Target pressure of Be2C (Fm-3m): scan over biaxial strain in the plane normal to [111]

Calculations with PBE in the unnamed code were used to find the biaxial strain in the plane normal to [111] giving Be2C (Fm-3m) a pressure of 6.62 GPa, within 0.70 GPa. The set of settings was fixed in advance at -2.08, -1.67, -1.25, -0.83, -0.42, +0.42, +0.83, +1.67, +2.08 and +2.5 %, so runs could be made at these values only.

The search began at +2.08 %, which gave −6.56 GPa. The next setting, +0.83 %, was chosen on the side indicated by the fact that stretching a crystal lowers the pressure in it, as the value so far was too low. It gave −2.77 GPa. A straight line through the last two runs reached the target at about −2.27 %. The nearest setting available, −2.08 %, gave 7.92 GPa. A linear estimate from the last two runs put the target at about −1.73 %. The run was made at −1.67 %, the nearest available, and gave 6.25 GPa. This was within the tolerance, and the search ended after four runs.

The table below records every run in the order in which it was carried out.

\begin{tabular}{lr}
\hline
strain (\%) & pressure (GPa) \\
\hline
2.08 & -6.56 \\
0.83 & -2.77 \\
-2.08 & 7.92 \\
-1.67 & 6.25 \\
\hline
\end{tabular}